The exercise asked at which biaxial strain in the (001) plane the Poisson's ratio of ZnS (zinc blende) reached 0.306, within 0.001. Calculations with PBEsol in Quantum ESPRESSO 7.5 were used to answer it. Runs could be carried out only at -2, -1, 0, +1 and +2 %, so the search was restricted to these settings.

A first run was made at 0 %. It gave 0.311.

The value was too high. Since one run could not tell us the direction, we tried −1 % next and obtained 0.318.

The linear estimate from the last two runs was about +0.7 %. The closest setting available was +1 %, and it gave 0.306.

The value was within the tolerance of the target, which ended the search.